Finding the pressure at which LaLuO3 (P-3m1) reaches a set mean nearest-neighbour distance

Using MACE-MPA-0+D3(BJ) in MACE 0.3.16, runs at several settings of pressure are made until the mean nearest-neighbour distance of LaLuO3 (P-3m1) lies within 0.002 Å of 2.297 Å. Results can be obtained for 0, 1.5, 3 and 6 GPa, and for no other settings.

Run one is made at 0 GPa and gives 2.314 Å. Here the value is too high. It is known that pressure usually brings the atoms closer together, so 3 GPa is chosen next. The run gives 2.297 Å. At 3 GPa the result is 2.297 Å, which meets the target of 2.297 Å. That took two runs in all.